Matching a required density within crystals that contain nickel

Among 13 crystals that contain nickel, I looked for one with a density of 5.908 g/cm³ to within 0.200 g/cm³, running PBE in VASP on one candidate after the other. For each candidate the mean atomic mass is already available, as listed here.

```
candidate            mean atomic mass (u)
NiMo (CsCl type)                     77.3
FeCo2Ni (R-3m)                       58.1
Al3InNi2Cu2 (I4mm)                   55.0
AlCoNiRu (F-43m)                     61.4
V2NiSnO8 (C2/m)                      33.9
NiPd2Si6 (Immm)                      48.9
Li2CoNiO4 (P-3m1)                    24.4
Mn2Co4NiPdO8 (C2/m)                  39.9
TiAlNiIr (P4mm)                      81.4
Al4Co2NiPt (P4/mmm)                  59.9
Ni3Rh5 (Cmm2)                        86.3
MnNi2 (I4/mmm)                       57.4
FeCo2Ni (P-6m2)                      58.1
```

Among crystals that contain nickel, a higher mean atomic mass has mostly gone with a higher density in earlier results, so the next candidate is chosen accordingly.

The first candidate is Ni3Rh5, with a density of 11.031 g/cm³. To bring the value down, the next candidate has a lower mean atomic mass: Mn2Co4NiPdO8 (39.9 u). The result is 6.440 g/cm³. Drawing a straight line through the last two results gives a mean atomic mass of roughly 34.5 u. The closest remaining match is V2NiSnO8 at 33.9 u, with a result of 4.388 g/cm³. No hit this time. The computed values point to a mean atomic mass between 33.9 u and 39.9 u for the crystal we are after, and no remaining candidate sits in that range. Mn2Co4NiPdO8 came closest with 6.440 g/cm³.